This part of the work searches over biaxial strain in the (0001) plane for Al5GaAs2N4 (P3m1) until its mean nearest-neighbour distance matches 2.0060 Å to within 0.0005 Å, using PBE calculations in VASP 6.6.1. Only -1.5, 0, +1.5 and +3 % are open to us as settings for the runs.

At 0 %, the starting point, the result is 2.0108 Å. Our current value is too high, and stretching a crystal usually moves its atoms apart. That tells us which side to search, so the next setting was −1.5 %, giving 2.0063 Å. We are now within the tolerance of the target, so no further runs are needed. In total the search took two runs.